Our question concerns ZnCdSn2O4 (P4mm): which pressure yields a mean nearest-neighbour distance of 2.168 Å within 0.001 Å? We proceed by running PBE+D3(BJ) calculations in VASP 6.6.1. Since calculations could be done at 0, 1.5, 3 and 6 GPa only, the question must be answered among these values.

Starting at 0 GPa, we find 2.173 Å.

With the value too high, the relevant fact is that pressure usually brings the atoms closer together. Accordingly the next run uses 3 GPa, giving 2.163 Å.

Fitting a straight line to the last two runs puts the target at about 1.5 GPa. We take 1.5 GPa, as close as we can get, and find 2.168 Å.

The result is therefore acceptable and no further runs are needed.